The target is a pressure of -7.4 GPa for C (I4_132), within 0.2 GPa, and the variable to adjust is the isotropic strain. Each run was a calculation with PBEsol in the unnamed plane-wave code. For this part of the report, the only settings that could be modelled were -2.8, +0.94, +1.01, +1.48 and +4.74 %.

Starting at +1.48 % gives a value of -10.7 GPa.

It is known that compressing the lattice raises the pressure. As the result up to this point was too low, this pointed towards +1.01 %, which gave -7.5 GPa.

This lies close enough to the target of -7.4 GPa, and the search was therefore stopped after two runs.